### Dependence of the volume per atom of WN (WC type) on strain along [11-20] under uniaxial stress

The question was at which strain along [11-20] under uniaxial stress the volume per atom of WN (WC type) comes to 10.18 Å³, within 0.01 Å³. We answered it with PBE calculations in CP2K. The calculations are limited to -1.5, -0.75, 0, +0.75 and +1.5 %.

The starting point was 0 %, which gave 10.26 Å³. So far the result is too high. It is known that stretching a crystal usually gives it more volume. The search therefore moves to -0.75 %. There the value is 10.22 Å³. A linear estimate from the last two runs places the target near -1.50 %. We used the nearest available setting, -1.5 %, and obtained 10.18 Å³. This lies within the tolerance of the target value. No further runs are needed.